### Searching crystals that contain tin for a wanted bulk modulus

Question: which of these 12 crystals that contain tin reaches a bulk modulus of 67 GPa, within 2 GPa? We answer it with PET-OMAD-S in UPET, one candidate per run.

Here is the volume per atom for each candidate, taken from earlier calculations.

```
candidate,structure,volume per atom (Å³)
Ga2CdSnSb4,Cm,31.292
Ge2SnTe2Se,P3m1,26.273
ZnHgSnSe2S2,C2,25.230
HfSnS4,P2_1,21.130
CsSnBrCl2,P4/mmm,34.954
SnPbPCl,P2/m,26.102
Zn2SnPbSb2As2,Ama2,28.469
Ge3SnS4,Cm,20.671
Si3Ge4Sn,P-43m,22.857
CaIn2Sn,P4/mmm,25.093
Si10SnC,C222,18.816
LuAlSn,Imma,21.882
```

For crystals that contain tin, earlier results show that a larger volume per atom mostly goes with a lower bulk modulus. We use this to pick the next candidate.

1. For Ga2CdSnSb4, the first candidate, the bulk modulus is 42 GPa.
2. Too low. We move to a smaller volume per atom and choose SnPbPCl, whose volume per atom is 26.102 Å³. The result is 46 GPa.
3. This is too low. So we pick a crystal with a smaller volume per atom: LuAlSn, with 21.882 Å³. It gives 71 GPa.
4. A linear estimate from the last two results gives a volume per atom of about 22.557 Å³. Among the crystals left, Si3Ge4Sn is nearest, at 22.857 Å³. It gives 67 GPa.

This is the crystal we were looking for.